### Selecting among crystals of three elements by electronic permittivity

The aim here is to find which of 14 crystals of three elements has an electronic permittivity of 1.989 within 0.200, calculating the electronic permittivity with LDA in Quantum ESPRESSO for one candidate at a time. The geometries were taken from an earlier relaxation with PBEsol.

The table below lists the minimum direct gap of each candidate, as known from earlier calculations.

\begin{tabular}{lrr}
\hline
candidate & structure & minimum direct gap (eV) \\
\hline
Cs2SiF6 & Fm-3m & 7.019 \\
AlTlO2 & Fd-3m & 2.372 \\
BaZrO3 & cubic perovskite & 3.332 \\
Al4AsP3 & I-42m & 1.405 \\
SrHfO3 & R3m & 4.055 \\
ZrHfO4 & P-4m2 & 4.324 \\
HfSnO4 & Cmmm & 2.267 \\
AlBN2 & Pmc2\_1 & 4.625 \\
CsMgF3 & cubic perovskite & 6.764 \\
KNbO3 & Amm2 & 2.743 \\
K2PdCl4 & P4/mmm & 1.484 \\
BaSb2O6 & P-31m & 3.112 \\
Al4AsP3 & P-4m2 & 1.368 \\
NaSbO3 & R-3 & 2.874 \\
\hline
\end{tabular}

Earlier results for crystals of three elements show that those with a larger minimum direct gap mostly have a lower electronic permittivity, and this guided the choice of candidates.

The search begins with Al4AsP3 (I-42m), which gives an electronic permittivity of 8.714. The value is too high, which points to a crystal with a larger minimum direct gap, and Cs2SiF6, whose minimum direct gap is 7.019 eV, yields 2.072. This is the crystal the search was looking for, so no further candidates were examined.